Calculations with PBE in GPAW are used to determine the biaxial strain in the (0001) plane at which the density of NaBiS2 (R-3m) equals 5.035 g/cm³, within 0.010 g/cm³. Calculations are available only at the following settings: -1.6, -0.8, 0, +0.8 and +1.6 %.

The first run, at -1.6 %, gives 5.134 g/cm³. It is known that stretching a crystal usually lowers its density. As the value was too high, the search moved to 0 %, and the result was 5.035 g/cm³. This is within the tolerance, and the search was stopped after two runs.